### Thickness of a film with (0001) faces and the mean nearest-neighbour distance of MgSnO3 (R-3)

The target is a mean nearest-neighbour distance of 1.995 Å for MgSnO3 (R-3), within 0.002 Å. To find the thickness of a film with (0001) faces that gives it, runs with LDA in CP2K were made. Runs are restricted to 4.7, 9.4, 14.1 and 18.8 Å, and no intermediate settings can be computed.

A first run at 9.4 Å results in 1.984 Å. With the value below the target and only one run so far, a second run at 4.7 Å is needed. It yields 1.939 Å.

Since the last step moved away from the target, the search turns to 14.1 Å on the other side, which gives 1.995 Å. Since the result falls within the tolerance of the target, the search ends.